Among 8 crystals that contain lanthanum, the aim is to find a crystal with a band gap of 1.98 eV, within 0.10 eV. Each candidate is calculated in turn, using r2SCAN+rVV10 in VASP. The structures used here were relaxed beforehand with LDA, a separate method from the one used for the properties. The following table lists the known mean atomic mass of each candidate.

| candidate | structure | mean atomic mass (u) |
|---|---|---|
| La2ScAlO6 | P4/mmm | 44.58 |
| La2Ag2Ge3O10 | I4/mmm | 51.26 |
| La2GaCdAg4 | R-3m | 111.43 |
| LaLuAl2O6 | I-42m | 46.38 |
| La2TiRuO6 | P4/mmm | 52.28 |
| La2Ti3Ag2O10 | I4/mmm | 46.89 |
| La2GaAg4Pb | R-3m | 123.28 |
| La2YScO6 | P4/mmm | 50.77 |

For crystals that contain lanthanum, a higher mean atomic mass has mostly been found together with a smaller band gap in earlier results. The search uses this to decide which candidate to calculate next. The search starts with La2YScO6, and the calculation gives 2.22 eV. This is too high, so the next candidate should have a higher mean atomic mass. The choice is La2TiRuO6, whose mean atomic mass is 52.28 u, and it gives 0.00 eV. The result falls short of the target, so the search moves to La2Ag2Ge3O10, whose mean atomic mass of 51.26 u is lower. It gives 0.87 eV. After three runs, the workflow stops without a crystal that meets the target of 1.98 eV. The results and the search rule both point to a mean atomic mass between 50.77 u and 51.26 u, but no candidate left untried lies there. Of the crystals computed, La2YScO6 came nearest, with 2.22 eV.